# Which of the crystals that contain iron has the wanted net spin moment per atom

Among 13 crystals that contain iron, we want one with a net spin moment per atom of 0.7 μB, give or take 0.1 μB. The calculations use LDA in Quantum ESPRESSO 7.5 and treat one candidate per run. The geometries used here come from an earlier relaxation with PBE.

For each candidate, the density of states near the Fermi level is already available from earlier calculations. The values are as follows.

| candidate | structure | DOS within 0.2 eV of the Fermi level (states/eV per atom) |
|---|---|---|
| Fe3Si | Fm-3m | 0.81 |
| MnFeNiPt | P4mm | 1.94 |
| FePt | R-3m | 0.85 |
| FeCo2 | I4/mmm | 0.82 |
| Ba2FeMoO6 | Fm-3m | 0.21 |
| MnFeNi2 | P4/mmm | 0.95 |
| Fe3Ir3AsP2 | Pm | 0.57 |
| FeNiPt2 | P4/mmm | 0.92 |
| GaFe3 | Fm-3m | 0.93 |
| Fe2CoNi | P4mm | 1.08 |
| Fe2Ni | cubic Laves | 0.93 |
| Fe2Ni | CdI2 type | 1.01 |
| Fe3Co3AsP2 | Pm | 0.79 |

For crystals that contain iron, earlier results suggest that the net spin moment per atom is mostly larger when the density of states near the Fermi level is higher. The choice of candidates follows this trend.

1. The search begins with Fe2CoNi, whose net spin moment per atom is 1.8 μB.
2. That is too high, so the next candidate has a lower density of states near the Fermi level: Ba2FeMoO6, with 0.21 states/eV per atom. It gives 0.4 μB.
3. A linear estimate based on the last two results points to a density of states near the Fermi level of about 0.40 states/eV per atom. The nearest candidate still available is Fe3Ir3AsP2, with 0.57 states/eV per atom. It gives 0.7 μB.

Its result is within the tolerance, so the search stops here with this crystal as the answer.